Here we search for one setting. What strain along [1-100] under uniaxial stress brings the density of W3Mo5N8 (P-3m1) to 12.107 g/cm³? We accept any result within 0.009 g/cm³. The runs use VASP with PBEsol. Runs are possible at -3, -2, -1 and 0 %, and at no other setting.

Run one, at 0 %, gives 11.979 g/cm³.

We are too low at the moment. Recall that stretching a crystal usually lowers its density. This points us to −2 %, which gives 12.103 g/cm³. The result lies within the tolerance. The search is over after two runs.